At which biaxial strain in its plane does NbWTe4 (single layer) have a maximum zone-centre phonon frequency without LO shift of 250.78 cm⁻¹? A deviation of up to 1.00 cm⁻¹ is accepted. The search uses PBE calculations run in the unnamed code. Calculations can be performed at 0, +1, +2 and +3 % and at no other setting.

The first setting is 0 %. It yields 259.97 cm⁻¹.
Step one took the extreme setting. The value came out too high. This leaves settings on a single side. +2 % is chosen next. The result is 246.57 cm⁻¹.
The last two results define a straight line. It meets the target near +1.4 %. The next run is at +1 %, the nearest available setting, and gives 253.54 cm⁻¹.
The settings +1 % and +2 % are neighbours in the range. The target of 250.78 cm⁻¹ lies between their results. Neither result is within the tolerance. The closer one is +1 %, with 253.54 cm⁻¹. A straight line between the two results reaches the target at about +1.4 %.